What biaxial strain in the (001) plane puts the mean nearest-neighbour distance of CaH2CClO3 (C2/m) at 1.425 Å? Within 0.001 Å is good enough. We try settings one by one with r2SCAN in VASP. Runs are possible at -2, -1, 0, +1 and +2 %. That's the full list.

The first run is at 0 %, and it gives 1.414 Å. The last value was too low. We know stretching a crystal usually moves its atoms apart. That tells us the side to search. +1 % is next, and it gives 1.419 Å. The straight line through the last two results reaches the target near +2.2 %. So next is +2 %, the closest we have. That gives 1.425 Å. That is close enough to 1.425 Å. The search is done after three runs.